Screening crystals that contain germanium by their shear modulus

Here 12 crystals that contain germanium are checked one at a time for a shear modulus of 27 GPa, to within 6 GPa, using PET-MAD-S 1.6+D3(BJ) in UPET. Earlier calculations give the mean nearest-neighbour distance for each candidate:

\begin{tabular}{lr}
\hline
candidate & mean nearest-neighbour distance (Å) \\
\hline
Ge2SnSe3S3 (P31m) & 2.50 \\
Si3GeSn2N8 (Pm) & 1.80 \\
Ge3N4 (Fd-3m) & 1.91 \\
GeC (wurtzite) & 1.97 \\
Ru4SiGe3 (R3) & 2.41 \\
Si3GeO8 (P2/m) & 1.78 \\
HfSi4GeN8 (F-43m) & 1.88 \\
GaTlGe2Te2 (R3m) & 2.60 \\
Si2GePb3C6 (P31m) & 1.98 \\
Ge4SeS7 (P3m1) & 2.42 \\
SrLi2HfGe2 (P-62m) & 2.74 \\
Zn2GeSnS6 (R3) & 2.39 \\
\hline
\end{tabular}

Among crystals that contain germanium, a larger mean nearest-neighbour distance has mostly gone with a lower shear modulus in earlier results. That guides the choice here. The first candidate is Si2GePb3C6. Its shear modulus comes out at 84 GPa. That is too high, so next is a crystal with a larger mean nearest-neighbour distance. This is Ru4SiGe3, at 2.41 Å, and it gives 71 GPa. The last result sits above the target. Next comes GaTlGe2Te2, with its larger mean nearest-neighbour distance of 2.60 Å, and it gives 18 GPa. By a linear estimate, the target needs a mean nearest-neighbour distance of about 2.57 Å. Among the remaining crystals, Ge2SnSe3S3 is closest at 2.50 Å. Its result is 19 GPa. The value falls short, so we pick Ge4SeS7, with a smaller mean nearest-neighbour distance of 2.42 Å. Its result is 24 GPa. That matches 27 GPa within the tolerance, so this is our crystal.